## Searching crystals of space group Cm for a chosen Debye temperature

Here the target is a Debye temperature of 225.1 K, within 20.0 K. There are 10 crystals of space group Cm to choose from. We work through them one at a time with PET-OMAD-S in UPET 0.3.1. The table shows the volume per atom for every candidate, taken from earlier calculations.

| candidate | volume per atom (Å³) |
|---|---|
| Si3GeSn3 | 26.0 |
| Ta4Nb2AsPC4 | 14.0 |
| Zr2TaNbN4 | 11.0 |
| Al3In3AsP5 | 23.2 |
| LuScIn2N4 | 12.3 |
| Mg2Cd2SeS3 | 24.5 |
| Ge7Sn3Pb2 | 28.6 |
| Sc4AlInSb6 | 33.7 |
| GaAlN2 | 10.9 |
| Ti3Mo3C5 | 10.8 |

Among crystals of space group Cm, a larger volume per atom mostly goes with a lower Debye temperature. We use this to choose the next candidate. The first candidate is Ta4Nb2AsPC4. Its Debye temperature comes out at 363.9 K. Too high. The next candidate should have a larger volume per atom. We take Mg2Cd2SeS3 (24.5 Å³), which gives 231.8 K. This crystal meets the target of 225.1 K. The search is complete.